Which pressure gives ReO3 (ReO3 type) a change in volume per atom of -5.725 %, within 0.300 %? Each run is a revPBE calculation in GPAW. Only the settings 5, 10, 15 and 20 GPa are open for runs.

Starting at 5 GPa, the result is -2.057 %.

With the first run at one end of the range and its value too high, there is only one direction left to search. 15 GPa comes next and yields -5.577 %.

This is within the tolerance, so the search ends.